The aim is the strain along [010] under uniaxial stress giving KTlO (C2/m) a volume per atom of 22.85 Å³, within 0.02 Å³, found by WC calculations in SIESTA. Results are available solely for -3.6, -2.4, -1.2 and 0 %.

At 0 % the result is 23.32 Å³. With the current value too high, the search moves to −1.2 %, because stretching a crystal usually gives it more volume. This setting gives 23.17 Å³. By a straight line through the two latest runs, the target lies at about −3.8 %, so −3.6 % is next, giving 22.86 Å³. As this lies within the tolerance, no further runs are needed. The search took three runs.